Search over share of O replaced by Cl for a chosen lattice parameter a of BiVO4 (I4_1/a)

Target: a lattice parameter a of 5.16 Å for BiVO4 (I4_1/a), within 0.01 Å. Calculations with PBEsol in the unnamed plane-wave code search over share of O replaced by Cl. Runs can be made at 0, 3.12, 6.25 and 12.5 % and at no other settings.

Run one: 6.25 %, with 5.22 Å.
That is too high, and one run does not show which way to go. A second run at 3.12 % gives 5.16 Å.
This is within tolerance of the target, 5.16 Å, and the search ends after two runs.